At which share of Ni replaced by Cu does the lattice parameter a of Ni3Pt (Cmmm) reach 5.157 Å, within 0.001 Å? This is answered here by calculations with PET-OMat-S in UPET. For reference, the available settings are 0, 4.17, 8.33 and 16.67 %, and no others.

Starting at 16.67 %, the calculation gives 5.165 Å.

A value above the target at the outermost setting leaves settings on one side only. The next, 8.33 %, yields 5.157 Å.

The value is now close enough to 5.157 Å, and the search ends after two runs.